Among 9 crystals of space group R-3m, the search is for a crystal with an elastic constant C44 of 80.4 GPa, within 2.0 GPa, and the candidates are taken one by one and calculated with MACE-MPA-0 using MACE 0.3.16.

For each of the candidates, the volume per atom is known from previous calculations, as summarised in the table that follows.

```
candidate  volume per atom (Å³)
Co3Pd2                    13.01
Mo3Sb2                    19.21
Zr2Co3Os                  14.66
ZnCoTe2                   21.18
Sc5Ga2N7                  10.94
LaTlS2                    29.91
YCuO2                     15.91
Al2AsP                    17.21
MgSiAs2                   18.78
```

Earlier results for crystals of space group R-3m show that those with a larger volume per atom mostly have a lower elastic constant C44, and this trend guides the choice of candidates.

Starting with Al2AsP, the calculation gives an elastic constant C44 of 49.1 GPa.

Because the value is below the target, Sc5Ga2N7 is tried next, since its volume per atom of 10.94 Å³ is smaller. It returns 105.2 GPa.

A linear estimate based on the last two results suggests a volume per atom of about 13.71 Å³. Of the remaining crystals, Co3Pd2 (13.01 Å³) lies nearest to this, and its result is 81.6 GPa.

The search therefore ends with this crystal, which matches the target of 80.4 GPa after three runs.